At what biaxial strain in the (0001) plane does the strain normal to the plane of WMoSeS3 (P3m1) reach 0.5 %, within 0.1 %? We answer this with calculations using PBE+D3(BJ) in VASP 6.6.1. Only the following settings are available for runs: -3, -1.5, +1.5 and +3 %.

A first calculation at +3 % yields −1.0 %. Here a crystal that is stretched in a plane usually gets thinner across it. With the value so far too low, that places the next run at +1.5 %, and the result there is −0.5 %. The linear estimate from the last two runs is about −1.5 %. The nearest setting we can use is −1.5 %, and it yields 0.5 %. The value falls within the tolerance, so no further runs are needed. In all, the search took three runs.